**The elastic constant C12 across crystals of space group P4/mmm that contain nitrogen and the search for a match**

We searched 8 crystals of space group P4/mmm that contain nitrogen for an elastic constant C12 of 65.02 GPa (within 8.00 GPa). The elastic constant C12 of each candidate was computed in turn with PBE in the unnamed plane-wave code.

We start from the formation energy values of the candidates, which earlier calculations have already provided.

| candidate | formation energy (eV/atom) |
|---|---|
| K2CaIN | −0.54 |
| Zr2CN | −1.38 |
| Ti2CN | −1.34 |
| TaNbN2 | −0.90 |
| Mg6Zn2BN | −0.02 |
| Mg6Zn2PN | −0.10 |
| Cr2CN | −0.12 |
| Mg6Zn2AlN | 0.20 |

Earlier results for crystals of space group P4/mmm that contain nitrogen show that those with a higher formation energy mostly have a lower elastic constant C12, and we use this to guide the choice among them. The search starts with Cr2CN, which gives 210.52 GPa. The result exceeds the target, which points to a higher formation energy. We therefore take Mg6Zn2AlN (0.20 eV/atom) and obtain 6.13 GPa. A linear estimate from the two latest results points to a formation energy around 0.11 eV/atom, and Mg6Zn2BN (−0.02 eV/atom) is the nearest candidate still left. It gives 22.04 GPa. The value lies below the target, so we move to Mg6Zn2PN, whose lower formation energy of −0.10 eV/atom should help. It gives 23.67 GPa. Our results, together with the rule that guided the search, narrow the formation energy of the wanted crystal to a window from −0.12 eV/atom to −0.10 eV/atom. No untried candidate lies in that window, so the search ends here after four runs. The closest result was 23.67 GPa for Mg6Zn2PN.